# Search for a target band gap among crystals with the rutile structure

This section identifies which of 9 crystals with the rutile structure has a band gap of 2.796 eV, within 0.200 eV. The band gap is calculated for one candidate at a time with r2SCAN+rVV10 in VASP 6.6.1. The mean nearest-neighbour distance of every candidate is known from earlier calculations and is given in the following table.

| candidate | mean nearest-neighbour distance (Å) |
|---|---|
| HfO2 | 2.07 |
| PbO2 | 2.17 |
| BeC2 | 1.41 |
| CO2 | 1.17 |
| SnO2 | 2.05 |
| TiO2 | 1.95 |
| MgSi2 | 2.29 |
| NiO2 | 1.84 |
| TiS2 | 2.37 |

The choice of candidates rests on a trend seen in earlier results for crystals with the rutile structure, where a larger mean nearest-neighbour distance mostly comes with a smaller band gap.

The search begins with HfO2, whose band gap comes out as 4.522 eV. The value lies above the target. The search therefore moves to TiS2, with a larger mean nearest-neighbour distance of 2.37 Å, and obtains 0.000 eV. By a linear estimate, the target corresponds to a mean nearest-neighbour distance of about 2.18 Å. PbO2, whose mean nearest-neighbour distance of 2.17 Å is nearest among the remaining candidates, yields 0.000 eV. The search ended without a match. The results so far and the rule that guided the search place the wanted crystal at a mean nearest-neighbour distance between 2.07 Å and 2.17 Å, but none of the untried candidates lies in that range. The closest result was that of HfO2, at 4.522 eV.